## Crystals of space group P3m1 that contain tellurium with a prescribed minimum direct gap

Which of the 8 crystals of space group P3m1 that contain tellurium has a minimum direct gap of 1.56 eV, within 0.01 eV, is found by calculating candidates in turn with PBE0 in VASP. Before these calculations, the structures were relaxed with PBE+D3(BJ). The table below gives the known mean atomic mass of each candidate.

```
candidate,mean atomic mass (u)
Mo4Te3SeS4,81
GaIn3TeSe3,97
GaInTeSe,98
Ga8Te2Se3S3,72
Al8Te2Se3S3,50
GaTlTeSe,120
In8Te2Se3S3,94
Ga3InTe4,104
```

For crystals of space group P3m1 that contain tellurium, earlier results indicate that the minimum direct gap is mostly smaller where the mean atomic mass is higher. The choice of candidates follows this trend.

GaTlTeSe is calculated first and gives 0.38 eV. The value is below the target. The next candidate, Mo4Te3SeS4, has a lower mean atomic mass of 81 u and yields 1.56 eV. This is the crystal that was looked for. The search took two runs.